The task is to determine at which strain along [0001] under uniaxial stress the minimum optical phonon frequency of BaSi2 (CdI2 type) comes to 147.1 cm⁻¹ within 0.6 cm⁻¹. Each run is a PBEsol calculation in GPAW. Only the settings -2.4, -1.2, 0, +1.2 and +2.4 % are open to calculation, so the search proceeds over this list alone.

The first run, at -2.4 %, gives 149.4 cm⁻¹. The first run sat at the very edge of the available settings, and its value came out too high. That leaves only one direction in which to move, so the next run uses 0 %. The result is 144.1 cm⁻¹. A linear estimate from the last two points puts the target at roughly -1.4 %, so the next run is at -1.2 %, the nearest setting we can use. It yields 146.7 cm⁻¹. Since this is close enough to the target of 147.1 cm⁻¹, no further runs are needed.